## Tuning the volume per atom of GeSe (P6_3mc) by means of the isotropic strain

This workflow searches for the isotropic strain that brings the volume per atom of GeSe (P6_3mc) to 29.1 Å³ (tolerance 0.2 Å³). Each run is a PBEsol calculation in the unnamed plane-wave code. Calculations can be carried out only at -5.48, 0, +0.38, +2.18, +2.66, +3.5, +3.72 and +5.03 %, so any answer is restricted to these settings.

The search begins with a run at +0.38 %. The result is 27.6 Å³.

Because a stretched lattice has more volume per atom and the current value is too low, the workflow selects +3.72 % as the next setting. It returns 30.5 Å³.

A linear estimate from the last two results puts the target at roughly +2.11 %, so the next run is at +2.18 %. It gives 29.1 Å³.

The result is close enough to 29.1 Å³, and the search stops here after three runs.

Each run discussed in this section appears in the table below, listed in the order in which it was made.

| strain (%) | volume per atom (Å³) |
|---|---|
| 0.38 | 27.6 |
| 3.72 | 30.5 |
| 2.18 | 29.1 |